# Progress report: biaxial strain in its plane and the mean nearest-neighbour distance of Al2SeS (single layer)

I am looking for the biaxial strain in its plane at which the mean nearest-neighbour distance of Al2SeS (single layer) comes to 2.4136 Å (within 0.0020 Å), using PET-OMat-S in UPET. I can only run calculations at the following settings: 0, +1, +2 and +3 %.

I started at 0 %, which gives 2.4028 Å. The value so far was too low. Since stretching a crystal usually moves its atoms apart, I moved to +2 %, on the side this points to, and obtained 2.4244 Å. Drawing a straight line through the last two results, I estimate the target at roughly +1.0 %. I ran the closest available setting, +1 %, and got 2.4135 Å. With that, the target of 2.4136 Å is met within the tolerance, after three runs in total.